Here we look for a share of W replaced by Ta that brings the lattice parameter b of W2Mo (Fmmm) to 4.4793 Å. The tolerance is 0.0100 Å. The runs use PBEsol in GPAW. Keep the available settings in mind. They are 0, 25, 50, 75 and 100 %, and nothing in between.

We start at 50 %. The result is 4.5224 Å. This is above the target. One point alone shows no direction, so we add a run at 25 %. It gives 4.4851 Å. That falls within the tolerance. We are done after two runs.